### Finding the biaxial strain in the (001) plane at which HfTa2Nb2N5 (I4mm) reaches a target density

The question is at which biaxial strain in the (001) plane the density of HfTa2Nb2N5 (I4mm) reaches 11.940 g/cm³, within 0.020 g/cm³. This can be answered with calculations using MACE-MPA-0 in MACE. The set of settings is fixed at -1.6, -0.8, 0, +0.8 and +1.6 %, and runs outside that set are not possible.

The first calculation is at -1.6 % and yields 12.032 g/cm³. So far the result is too high, and because stretching a crystal usually lowers its density, the search moves to -0.8 %. That run gives 11.943 g/cm³. This result is close enough to 11.940 g/cm³, and the search ends after two runs.